Al4C3 (R-3m): matching a target effective hole mass through the pressure

The task was to find the pressure that brought the effective hole mass of Al4C3 (R-3m) to 0.827 mₑ, within 0.004 mₑ. Each run was a PBE calculation done in SIESTA. As a first step, done beforehand, the crystal structures had been relaxed with PBEsol. We could only run calculations at 0, 5, 10, 15 and 20 GPa, so we limited the search to these settings.

Our first run was at 0 GPa. It gave 0.765 mₑ.

We had started at one end of the range, and the result there was already too low. Because no setting lay further out on that side, the search could only continue in the other direction. The next run used 10 GPa and returned 0.811 mₑ.

From the last two points, a straight line gave about 13.5 GPa for the target. The nearest available setting was 15 GPa. It gave 0.826 mₑ.

Since this was close enough to the target of 0.827 mₑ, no further runs were needed.